Selecting one of the crystals of two elements by minimum direct gap

Which of 14 crystals of two elements has a minimum direct gap of 4.438 eV, within 0.200 eV? I calculated the minimum direct gap with G0W0@PBE in ABINIT 10.8.3, one candidate at a time. All calculations start from structures that I relaxed earlier with LDA. For all candidates, the mean atomic mass was known beforehand. It is listed here.

\begin{tabular}{lrr}
\hline
candidate & structure & mean atomic mass (u) \\
\hline
CO2 & Fd-3m & 14.7 \\
CdF2 & fluorite & 50.1 \\
PbTe & rock salt & 167.4 \\
MgO & rock salt & 20.2 \\
AlSb & wurtzite & 74.4 \\
ZnO & wurtzite & 40.7 \\
K2Te & P6\_3/mmc & 68.6 \\
MgTe & zinc blende & 76.0 \\
Cs2Te & P6\_3/mmc & 131.1 \\
SiC & zinc blende & 20.0 \\
MgTe & P6\_3/mmc & 76.0 \\
TiO2 & P4\_2/nmc & 26.6 \\
Na2S & antifluorite & 26.0 \\
Cs2Te & antifluorite & 131.1 \\
\hline
\end{tabular}

For crystals of two elements, earlier results indicate that a higher mean atomic mass mostly goes with a smaller value of minimum direct gap, and I chose the candidates with this in mind.

1. I started with ZnO, which gives 2.041 eV.
2. Since the result is too low, the next candidate has a lower mean atomic mass. I chose CO2 (14.7 u), which gives 6.467 eV.
3. The linear estimate from the last two results is a mean atomic mass of about 26.6 u. Among the remaining crystals, TiO2 with 26.6 u is nearest, and its result is 3.868 eV.
4. A straight line through the last two results puts the target at a mean atomic mass of about 24.0 u. Of the remaining candidates, Na2S comes closest (26.0 u), and it gives 4.502 eV.

So this is the crystal that the search was meant to find, reached after four runs.